### Setting the volume per atom of B2PN (R3m) through the choice of biaxial strain in the (0001) plane

The task is to find the biaxial strain in the (0001) plane that puts the volume per atom of B2PN (R3m) at 8.44 Å³, with a tolerance of 0.02 Å³. We calculate with PBEsol, using CP2K. The available settings are -2.4, -1.6, -0.8 and 0 %. There are no runs at any other setting.

Starting point: 0 %, which gives 8.80 Å³. Current value: too high. The physics says that stretching a crystal usually gives it more volume, so the next setting is -0.8 %, and it yields 8.68 Å³.

A straight line through the last two runs reaches the target at about -2.40 %. The nearest available setting is -2.4 %, which gives 8.44 Å³. That is close enough to 8.44 Å³, within the tolerance, so the search ends after three runs.

For reference, the runs just described, in the order they were carried out:

```
strain (%)  volume per atom (Å³)
0                           8.80
-0.8                        8.68
-2.4                        8.44
```